### Which of the crystals that contain oxygen has the required longitudinal speed of sound

We look among 10 crystals that contain oxygen for one with a longitudinal speed of sound of 5.665 km/s, to within 0.080 km/s. Each candidate is calculated separately with SevenNet-0 in SevenNet. The table below gives the known mean atomic mass of each candidate.

| candidate | mean atomic mass (u) |
|---|---|
| Sr3ZrOsO7 (I4mm) | 54.69 |
| GePbO4 (Cmmm) | 57.30 |
| ZrO2 (fluorite) | 41.07 |
| CaLaAlO4 (I4mm) | 38.57 |
| Rb2Sn2O5 (P4/mmm) | 54.26 |
| BaSrRu2O6 (Amm2) | 52.31 |
| Y4TiNi3O12 (P-1) | 38.58 |
| TiSi2GeN4O2 (P1) | 26.47 |
| Y3GaO6 (R3) | 43.24 |
| KSrHfBiO6 (P4_2/mmc) | 61.02 |

In earlier results for crystals that contain oxygen, candidates with a higher mean atomic mass mostly showed a lower longitudinal speed of sound. That trend guides the selection here. The calculation for Rb2Sn2O5, our first candidate, returns 4.887 km/s. To bring the value up toward the target, we try a lower mean atomic mass. Y3GaO6, at 43.24 u, gives 6.403 km/s. A straight line through the last two results suggests a mean atomic mass near 48.60 u. BaSrRu2O6, at 52.31 u, is the nearest remaining candidate and yields 5.620 km/s. That result is within the tolerance, so this crystal is the one sought.